**Determination of the biaxial strain in the (0001) plane at which Li2NbBiO6 (R3) attains a target density**

To locate the biaxial strain in the (0001) plane giving a density of 5.46 g/cm³ (within 0.02 g/cm³) for Li2NbBiO6 (R3), a series of PBEsol calculations was run in VASP. The grid of settings comprised -1, 0, +1 and +2 % only.

The first run, at 0 %, gave 5.36 g/cm³. The result was too low. It is known that stretching a crystal usually lowers its density. The search therefore moved to -1 %, and this run gave 5.46 g/cm³. This lay close enough to the target of 5.46 g/cm³, and the search stopped after two runs.